# Finding the strain along [010] under uniaxial stress that gives Mg2Cd3Te4S (Cm) a chosen band gap

For Mg2Cd3Te4S (Cm), the task is to find the strain along [010] under uniaxial stress at which the band gap equals 1.104 eV to within 0.007 eV. The runs below are PBE calculations done in VASP. You may choose only among -2.4, -1.6, -0.8 and 0 %, since no other settings can be run.

We start at 0 %. This gives 1.116 eV.

The first run used a setting at one end of the range, and its value came out too high. Only settings on one side remain, so the next run uses -1.6 %. It gives 1.043 eV.

The target lies between the results at -1.6 % and 0 %, so the next run is at -0.8 %, between the two. It gives 1.083 eV.

Neither -0.8 % nor 0 % gives a result within the tolerance, although 1.104 eV lies between their results and no setting exists between them. Of the two, 0 % is closer, with 1.116 eV. If we draw a straight line between the two results, it meets the target at about -0.29 %.